# Which of the crystals of space group Cm that contain oxygen has the wanted density

Target: a density of 5.319 g/cm³, within 0.060 g/cm³. The candidates are 11 crystals of space group Cm that contain oxygen. We run rigid-ion Morse calculations in LAMMPS, one crystal after another.

For all candidates, the mean atomic mass is known in advance:

```
candidate      mean atomic mass (u)
Mg2TiSiO6                     22.06
Mg2SiGeSn2O10                 34.17
Al2SiSnO7                     28.43
Mg2GeSnO6                     33.59
MgZrO3                        32.71
Zr3SnO8                       43.36
Al2SiGeO7                     24.24
MgZn5O6                       37.27
GeSn3O8                       46.40
ZrTiO4                        33.85
Ba2Sr2CaO5                    57.00
```

We pick candidates using earlier results for crystals of space group Cm that contain oxygen. In that group, mean atomic masses and densities mostly rise together. Candidate 1 is GeSn3O8. It gives 5.874 g/cm³. Since the value is too high, we look for a lower mean atomic mass. MgZn5O6 has 37.27 u. It gives 5.289 g/cm³. This is the crystal the search was after. It took two runs to find it.